### Locating the pressure at which CrMoO6 (P4/mmm) reaches a set volume per atom

The task is to find the pressure that puts the volume per atom of CrMoO6 (P4/mmm) at 12.327 Å³, with a tolerance of 0.020 Å³. We calculate with LDA, using CP2K 2026.2. The available settings are 0, 2.5, 5 and 7.5 GPa. There are no runs at any other setting.

The first run is at 0 GPa and gives 12.460 Å³. The value so far is too high. Since pressure lowers the volume per atom, the next setting to try is 2.5 GPa, on the side that this points to. It gives 12.329 Å³. That is within the tolerance, so the search stops here.